Which of these 12 crystals that contain oxygen has a mean nearest-neighbour distance of 1.51 Å, to within 0.03 Å? We find out by calculating candidates one after another with MACE-MPA-0 in MACE. The mean atomic mass of each candidate is already known and is listed below.

```
candidate   structure  mean atomic mass (u)
NbSO             Cmmm                    47
RbSrLaMoO6      F-43m                    50
LiCdO2           R-3m                    38
Sr2ScTaO6      P4/mmm                    50
Na3NbH6O7          R3                    16
Zn3Cd2O5          R3m                    50
NaTaO3         P4/mbm                    50
SiO2         P4_12_12                    20
BeSO4             I-4                    18
Nd2TiZnO6      P4/mmm                    50
Li7AgO4          R-3m                    18
ScInSi2O7          C2                    30
```

Among crystals that contain oxygen, those with a higher mean atomic mass mostly have a larger mean nearest-neighbour distance as well, judging by earlier results. That shapes which candidate we try.

We start with Li7AgO4. Its mean nearest-neighbour distance is 1.86 Å. That is too high, so we move to a crystal with a lower mean atomic mass: Na3NbH6O7, at 16 u. It gives 1.48 Å. The search is done, since this crystal is the match. Total: two runs.